Search over share of Ru replaced by Mo for a target mean nearest-neighbour distance of IrRu3O8 (P2/m)

For IrRu3O8 (P2/m), I searched for the share of Ru replaced by Mo that brings the mean nearest-neighbour distance to 1.941 Å ± 0.001 Å. All runs used r2SCAN in VASP 6.6.1. I can only run calculations at the following settings: 0, 33.3, 66.7 and 100 %.

I started at 100 % and obtained 1.983 Å.

Because the first result was too high at the extreme setting, only one side of the range is left to search. I took 33.3 % next and obtained 1.943 Å.

The last step went the right way but not far enough, so I ran 0 % next. It gave 1.940 Å.

The result lies within the tolerance of the target, so no further runs are needed.